Out of 12 sheets that contain tellurium, we want the one with a band gap of 0.726 eV, within 0.040 eV. Candidates are calculated in turn with PW91, using GPAW. The table shows the mean nearest-neighbour distance of every candidate, taken from earlier calculations.

```
candidate,mean nearest-neighbour distance (Å)
WTeSe,2.62
Sc2GeTe2Se2,2.73
Mo2Te3S,2.57
Ga2TeS,2.46
Ga4TeS3,2.42
GeTe,2.73
Ge2TeS,2.51
PtTe2,2.70
ZrTeSe,2.78
GaTe,2.58
Ge6TeS5,2.45
HfTe2,2.90
```

In earlier results for sheets that contain tellurium, the band gap was mostly smaller where the mean nearest-neighbour distance was larger. This tells us which candidate to try next.

Starting with Mo2Te3S, we get 1.040 eV. Above the target, so a larger mean nearest-neighbour distance is next: PtTe2 with 2.70 Å. Result: 0.721 eV. The search stops with this crystal, since it is the one we were looking for.